It was to be found which of 11 crystals that contain aluminium reaches an effective hole mass of 0.294 mₑ, within 0.040 mₑ. For this, the candidates were calculated one at a time with r2SCAN+rVV10, using the unnamed code. Earlier calculations have already provided the band gap of every candidate. These values are listed here:

```
candidate             band gap (eV)
Zn2AlInO5 (P6_3/mmc)            2.1
AlInBN3 (P3m1)                  1.4
Ga3AlN4 (P3m1)                  2.8
AlGa2BN4 (Cm)                   3.3
ScAlO3 (R3c)                    5.3
Al4Se3S (P3m1)                  1.5
MgHfAl2O6 (P4/mmm)              2.9
AlB2N3 (R32)                    2.6
Al8Te2Se3S3 (P3m1)              1.0
Al6AsN5 (R32)                   1.1
Al4Si4TeS3 (Pm)                 1.4
```

Earlier results for crystals that contain aluminium show that those with a larger band gap mostly have a larger effective hole mass, and this was used to guide the choice of candidates.

A value of 1.761 mₑ was obtained for MgHfAl2O6, the first candidate. The result exceeded the target, and Al8Te2Se3S3, whose band gap was 1.0 eV, was chosen for its smaller band gap. It gave 0.323 mₑ. This agrees with the target of 0.294 mₑ within the tolerance, and the search was concluded with this crystal. In total, two runs were made.